## Tuning the lattice parameter a of Zr2HfTiO8 (P-42m) by pressure

At what pressure does Zr2HfTiO8 (P-42m) have a lattice parameter a of 4.977 Å, to within 0.003 Å? I find out with calculations in VASP 6.6.1, using PBEsol. For this question I am restricted to runs at 0, 2.5, 5, 7.5 and 10 GPa.

I start at 5 GPa and obtain 5.011 Å.
The value so far is too high. Since pressure usually shortens the lattice parameters, I move to 10 GPa, which gives 4.978 Å.
With this value inside the tolerance, the search is complete after two runs.